Which of 10 crystals that contain sulfur has a density of 1.818 g/cm³, within 0.090 g/cm³? The density is calculated for one candidate at a time, with r2SCAN+D3(BJ)-ATM in the unnamed plane-wave code. We already have the mean atomic mass for all candidates:

| candidate | structure | mean atomic mass (u) |
|---|---|---|
| H3C4S2NO | P-1 | 13.2 |
| SiS2 | P3_221 | 30.7 |
| VSnS4 | P-3m1 | 49.6 |
| AlAgS2 | P6_3/mmc | 49.7 |
| TiS2 | I4_1/amd | 37.3 |
| Cu2ZnSnS4 | I-42m | 54.9 |
| CdS | wurtzite | 72.2 |
| ZrVS4 | P-3m1 | 45.1 |
| HfVS4 | P-3m1 | 59.6 |
| TiVS4 | P-3m1 | 37.8 |

A rule from earlier results applies to crystals that contain sulfur. Those with a higher mean atomic mass mostly have a higher density. So the mean atomic mass guides the choice.

The search begins with ZrVS4. It gives 3.698 g/cm³. The value is above the target. Next is SiS2, with a lower mean atomic mass of 30.7 u. It gives 2.405 g/cm³. Too high. We move to a lower mean atomic mass and pick H3C4S2NO (13.2 u). The result is 1.776 g/cm³. It meets the tolerance. This crystal is the answer, found after three runs.